The task is to find the biaxial strain in the (0001) plane at which TiSiC2 (R3m) has a minimum direct gap of 1.440 eV, to within 0.005 eV. Calculations with PBE, performed in CP2K 2026.2, provide the answer. Before the present calculations, all structures were relaxed with PBEsol. Only the settings -1.5, -0.75, 0, +0.75 and +1.5 % can be used in the calculations.

A first calculation is made at -0.75 %. The result is 1.371 eV. This is too low. Since a single run does not show in which direction to proceed, a second run is made at 0 %. It gives 1.394 eV.

A straight line through the last two runs reaches the target at about +1.50 %. The nearest available setting is +1.5 %, which gives 1.442 eV. The result falls within the tolerance, and the search stops after three runs.